The question was which of these 15 crystals of space group P6_3mc reaches a maximum zone-centre phonon frequency without LO shift of 271.17 cm⁻¹, give or take 30.00 cm⁻¹. I worked through them one by one with PET-OMat-S in UPET 0.3.1. Earlier calculations give the bulk modulus for each candidate, as follows:

```
candidate  bulk modulus (GPa)
NbGaC2                  145.9
ScGa2N3                 149.0
BaSrMg4                  22.7
ZnHgSe2                  47.1
HgZnTe2                  37.5
Ga5C3N                  128.0
TaGaC2                  151.9
In5C3N                   93.7
AlGa2Bi3                 36.1
SnC                     119.6
RuBC                    304.6
ZrTaAlC                 147.7
Si2SnC3                 168.9
LiMgSb                   29.9
VGaC2                   154.5
```

Among crystals of space group P6_3mc, a higher bulk modulus has mostly gone with a higher maximum zone-centre phonon frequency without LO shift in earlier results. I let that steer which candidate to try.

1. The first candidate was In5C3N. Its maximum zone-centre phonon frequency without LO shift is 539.13 cm⁻¹.
2. That was too high. I tried BaSrMg4 next, with a bulk modulus of 22.7 GPa, which is lower, and found 211.60 cm⁻¹.
3. Following a straight line through the last two results, the target lies at a bulk modulus of about 35.6 GPa. The nearest crystal left is AlGa2Bi3 (36.1 GPa), and its result was 265.78 cm⁻¹.

So this is the crystal I was looking for, and I stopped after three runs.